Finding a crystal with a chosen density of states near the Fermi level among crystals that contain mercury

We look for a crystal with a density of states near the Fermi level of 1.365 states/eV per atom, give or take 0.020 states/eV per atom, among 11 crystals that contain mercury. The calculations use PBE in Elk and are done for one candidate at a time. The crystal structures used here had been relaxed beforehand with PBEsol.

For each candidate, the mean atomic mass is known in advance. It is listed here.

```
candidate,structure,mean atomic mass (u)
BaHg,CsCl type,168.96
ZnHg3,Fm-3m,166.79
ZnHg3,I4/mmm,166.79
Li3Hg,Fm-3m,55.35
CaHg,CsCl type,120.33
SrHg,CsCl type,144.11
LaHg,CsCl type,169.75
HgGeTeS,P4/mmm,108.22
HgPbTeS,P4/mmm,141.86
Na2HgSn,F-43m,91.32
MgHgS2,P4/mmm,72.25
```

We can be guided by a trend seen before in crystals that contain mercury: those with a higher mean atomic mass mostly have a higher density of states near the Fermi level.

1. Starting with Li3Hg, we find a density of states near the Fermi level of 0.415 states/eV per atom.
2. Too low. We therefore choose LaHg, whose mean atomic mass is higher (169.75 u), and find 1.363 states/eV per atom.

This is the crystal we were looking for, so the search ends after two runs.